Which of the crystals of two elements has the wanted mean nearest-neighbour distance?

Here the question was which of 14 crystals of two elements reaches a mean nearest-neighbour distance of 2.122 Å, to within 0.030 Å. The candidates were done one after another with r2SCAN+rVV10 in VASP. What we did know from the start is the mean atomic mass of each crystal:

| candidate | mean atomic mass (u) |
|---|---|
| BP (P-6m2) | 21 |
| TiIr (CsCl type) | 120 |
| Nb3Al (Pm-3n) | 76 |
| NiTe2 (CdI2 type) | 105 |
| HS (rock salt) | 17 |
| AgPt3 (Cu3Au type) | 173 |
| Si11Ge3 (Imm2) | 38 |
| InSe (P-6m2) | 97 |
| VB (Cmcm) | 31 |
| Si7Sn (P3m1) | 39 |
| TaZn3 (Cu3Au type) | 94 |
| NbN (rock salt) | 53 |
| TaS2 (R3m) | 82 |
| ScS (NiAs type) | 39 |

For crystals of two elements, earlier results suggest a trend: the mean atomic mass and the mean nearest-neighbour distance tend to rise together, so those with a higher mean atomic mass mostly have a larger mean nearest-neighbour distance. This guides which one to pick.

The first candidate is TiIr, and its mean nearest-neighbour distance comes out at 2.684 Å. The value is too high. Going to a lower mean atomic mass leads to Si7Sn at 39 u, which gives 2.383 Å. That is too high, so the next candidate should have a lower mean atomic mass: HS, with a mean atomic mass of 17 u. It gives 2.125 Å. This is close enough to the target of 2.122 Å, so the search ends here, after three runs.